### Adjusting biaxial strain in the (0001) plane to reach a target static permittivity in LuScO3 (P3m1)

The aim is to find the biaxial strain in the (0001) plane that brings the static permittivity of LuScO3 (P3m1) to 22.9, within a tolerance of 0.1. The calculations are carried out with PBEsol in VASP. Only the settings 0, +0.8, +1.6 and +2.4 % were available for the calculations.

At +2.4 %, the result was 23.8. Because the first run was made at the extreme setting and its result was too high, the search can proceed in one direction only. The run at +1.6 % followed and gave 22.8.

This result falls within the accepted tolerance around the target of 22.9. No further setting was tested. Interpolating between the runs, exactly 22.9 would be reached at about +1.680 %.